This memo tracks a search over 9 films with (001) faces. Target electron affinity: 3.5 eV, within 0.1 eV. Runs use PBEsol in GPAW, one crystal at a time. Before these calculations, the structures were relaxed with PBE. Earlier calculations give the band gap of each candidate:

\begin{tabular}{lrrr}
\hline
candidate & crystal structure & film & band gap (eV) \\
\hline
HfTiO4(001) & P2/c & 7.7 Å & 2.2 \\
Ba2TiO4(001) & I4/mmm & 20.2 Å & 1.8 \\
TlCl(001) & rock salt & 9.8 Å & 2.7 \\
Ba2SnO4(001) & I4/mmm & 13.4 Å & 2.3 \\
Si2Ge3O10(001) & – & 7 Å, Si at the surface & 0.4 \\
ZrTiO4(001) & – & 8 Å, O at the surface & 2.4 \\
ZrGeSeO3(001) & – & 11 Å, Se at the surface & 0.2 \\
Cd2P3Cl(001) & C2/c & 11.3 Å & 0.2 \\
Si(001) & C2/m & 11.1 Å, H-capped & 1.1 \\
\hline
\end{tabular}

The choice follows a trend seen in earlier results. For films with (001) faces, those with a larger band gap mostly have a smaller electron affinity. Start: ZrGeSeO3(001), with an electron affinity of 4.6 eV. Too high, so we look for a larger band gap. Si(001) has 1.1 eV. It gives 3.8 eV. Too high. Next is a crystal with a larger band gap: Ba2TiO4(001), at 1.8 eV. It gives 1.5 eV. Search closed. Based on the results so far and the search rule, the target crystal should have a band gap between 1.1 eV and 1.8 eV. No untried candidate falls in that range. The closest result was that of Si(001), at 3.8 eV.